**Crystals that contain oxygen with a target volume per atom: a computational search**

A crystal with a volume per atom of 10.8 Å³ within 0.2 Å³ is sought among 13 crystals that contain oxygen. The calculations, performed one candidate at a time, employ SevenNet-0 in SevenNet 0.13.0. For every candidate, the mean atomic mass is available beforehand and is summarized in the table.

```
candidate     structure  mean atomic mass (u)
LiAlO2         P4_12_12                  16.5
CO2              P6_222                  14.7
MgZnGe2O6            R3                  33.1
Rb2Al2BiSbO7       P3m1                  51.4
TiCu2SnO6            R3                  39.0
TaNbRuO6           C2/m                  52.3
Zr2CuSbO6        P4/mmm                  46.4
LaSc2FeO6           R32                  38.1
LiHf2InO6            R3                  57.5
TaFePb2O6         Fm-3m                  74.7
BaSrDyTaO6        F-43m                  66.4
La2ScAl3O9         Cmmm                  36.5
SrSc2HfO6           R32                  45.2
```

Within crystals that contain oxygen, a higher mean atomic mass has mostly been found together with a larger volume per atom in previous results, and this observation informs which candidate is examined next. We begin with Zr2CuSbO6, for which the volume per atom comes out as 13.9 Å³. The result being too high, the search proceeds to MgZnGe2O6, whose mean atomic mass of 33.1 u is lower. It returns 10.2 Å³. A straight line through the last two results places the target at a mean atomic mass of about 35.3 u. Among the remaining candidates, La2ScAl3O9 (36.5 u) comes closest and gives 10.6 Å³. This identifies the crystal sought, and no further candidates need to be examined.